## Search among crystals that contain phosphorus for a wanted transverse speed of sound

The aim is to identify, among 13 crystals that contain phosphorus, one with a transverse speed of sound of 2.3 km/s (within 0.1 km/s), calculating candidates one after another with PBE+D3(BJ) in VASP. The mean nearest-neighbour distance of each candidate, known from earlier calculations, is listed in the following table.

| candidate | structure | mean nearest-neighbour distance (Å) |
|---|---|---|
| Al4As3P | Cm | 2.4086 |
| InP | wurtzite | 2.5501 |
| Mg2PBr | R3m | 2.4823 |
| Al2PN | R3m | 2.0242 |
| Al3As2P | I-4m2 | 2.4127 |
| B2PN | Cm | 1.6110 |
| In2AsP | P-4m2 | 2.5840 |
| AsPTe2Se | R3m | 2.7425 |
| GaP | zinc blende | 2.3578 |
| AlB2PN2 | Cm | 1.5909 |
| SrHgPBr | Pmm2 | 2.7678 |
| GaBP2 | R3m | 2.0655 |
| InP | zinc blende | 2.5517 |

In earlier results for crystals that contain phosphorus, a larger mean nearest-neighbour distance usually came with a lower transverse speed of sound. Candidates were selected with this in mind.

First in line is Al4As3P, yielding 3.5 km/s.

As the value is above the target, SrHgPBr is chosen next for its larger mean nearest-neighbour distance of 2.7678 Å, and it gives 1.5 km/s.

A linear estimate from the last two results places the target near a mean nearest-neighbour distance of 2.6241 Å, so In2AsP, at 2.5840 Å the closest among those left, is calculated next. It yields 2.3 km/s.

The search thus ends with this crystal, which meets the target within the tolerance.